The target is a pressure of 7.6 GPa for CuAu (P4/mmm), with a tolerance of 0.6 GPa. The isotropic strain is varied, and each setting is calculated with PBEsol in the unnamed code. Only the values -3, -2.5, -2, -1.5, -1, -0.5, +0.5, +1, +1.5, +2, +2.5 and +3 % can be sampled in the calculations.

A first run at +3 % yields -11.9 GPa. The value is too low at this point. We moved to +1.5 %, since compressing the lattice raises the pressure. The new value is -6.8 GPa. The step went the right way. Going further, to +1 %, gives -4.7 GPa. The last two runs, joined by a straight line, point to about -1.93 %. At -2 %, the nearest available setting, the result is 12.2 GPa. A straight line through the last two runs reaches the target at about -1.18 %. The nearest available setting is -1 %, which gives 5.6 GPa. A linear estimate from the last two runs puts the target near -1.30 %. The closest setting is -1.5 %. It gives 8.8 GPa. None of the available settings fits. The target of 7.6 GPa lies between the results of the neighbouring settings -1.5 % and -1 %. Neither is close enough. The best is -1.5 %, which gives 8.8 GPa. By a straight line, the target would be reached at about -1.31 %.